We look for a formation energy of -3.09 eV/atom, within 0.10 eV/atom, among 12 crystals that contain ytterbium. The formation energy is calculated with PBEsol in VASP, one candidate at a time.

Earlier calculations give the volume per atom of each candidate. Here they are.

```
candidate	structure	volume per atom (Å³)
CaYbMg4	P-6m2	27.4
YbZrS2F2	P4mm	14.3
CaYbMg4Bi4	C2/m	29.1
YbNb2O6	P4/mmm	13.1
YbHfWO6	P4mm	13.3
YbTiWO6	P4mm	12.5
YbAl2Sb2	P-3m1	24.9
YbMn2BiSb	P3m1	24.5
YbZrWO6	P4mm	13.5
YbEuMg4Bi4	C2/m	29.4
YbLuAl2O6	P-3m1	11.1
YbSiCO	P3m1	14.9
```

We can lean on earlier results for crystals that contain ytterbium. In those, crystals with a larger volume per atom mostly had a higher formation energy. The choice follows this trend.

We start with YbLuAl2O6. The result is -3.45 eV/atom. We are below the target. So we look for a larger volume per atom. YbNb2O6, at 13.1 Å³, gives -3.04 eV/atom. So the search ends here, after two runs. This is the crystal we wanted.